Selecting from crystals that contain nitrogen by product of resistivity and mean free path

Which of 15 crystals that contain nitrogen has a product of resistivity and mean free path of 7.6 ×10⁻¹⁶ Ω m², to within 0.6 ×10⁻¹⁶ Ω m²? To answer this, the product of resistivity and mean free path is calculated for one candidate at a time, with PBEsol in the unnamed plane-wave code.

Each candidate's volume per atom, known from earlier work of this kind, is given in the table that follows.

```
candidate,structure,volume per atom (Å³)
NbVCN,R3m,9.8
ZrTiN2,P-6m2,10.6
Ti2AlN,R3m,12.9
ZrTi2N3,P-3m1,10.1
ZrNb2CN2,I4/mmm,11.2
HfTi2N,Cmmm,14.5
Zn2InN,R-3m,14.7
ZrHfRuN3,P3m1,10.8
Hf2CN,P-3m1,11.9
TiWN,R3m,11.9
Ta2NbCN2,P3m1,10.8
TaVCN,P-6m2,11.4
NbN,WC type,10.7
TaMoCN,P4/mmm,10.4
AlAsPN,Pmm2,15.3
```

Since earlier results for crystals that contain nitrogen show the product of resistivity and mean free path mostly to be larger when the volume per atom is larger, the candidates are chosen with this in mind. First, ZrHfRuN3 is calculated, giving 12.4 ×10⁻¹⁶ Ω m². That is too high, so the next candidate is a crystal with a smaller volume per atom: ZrTi2N3, whose volume per atom is 10.1 Å³. It gives 7.4 ×10⁻¹⁶ Ω m². The result fits the target, so this is the crystal in question. In all, two runs were made.